Which of 10 crystals of space group P6/mmm has a c-axis thermal expansion coefficient at 300 K of 16 ×10⁻⁶/K, within 1 ×10⁻⁶/K? We answer this by calculating candidates one by one with PBEsol in Quantum ESPRESSO. We begin from the formation energy of each candidate, known from earlier calculations and shown in the table below.

| candidate | formation energy (eV/atom) |
|---|---|
| AlB2 | −0.065 |
| CaZn5 | −0.229 |
| SrZn5 | −0.203 |
| ZrB2 | −1.084 |
| LaHg2 | −0.593 |
| VB2 | −0.798 |
| MgB2 | −0.133 |
| TaB2 | −0.711 |
| TiB2 | −1.129 |
| YB2 | −0.634 |

Earlier results help here. Among crystals of space group P6/mmm, those whose formation energy is higher mostly have a c-axis thermal expansion coefficient at 300 K that is larger, and this guides the choice.

The first candidate is YB2, and its c-axis thermal expansion coefficient at 300 K comes out as 7 ×10⁻⁶/K. That falls short, so a crystal with a higher formation energy is next. For CaZn5, with a formation energy of −0.229 eV/atom, we find 14 ×10⁻⁶/K. Following a straight line through the previous two results leads to a formation energy of about −0.113 eV/atom, so the next candidate is MgB2, at −0.133 eV/atom. It gives 14 ×10⁻⁶/K. Being below the target, this points to a higher formation energy, so we try AlB2 at −0.065 eV/atom. It yields 16 ×10⁻⁶/K. The result agrees with 16 ×10⁻⁶/K within the tolerance, so this is the crystal that was sought.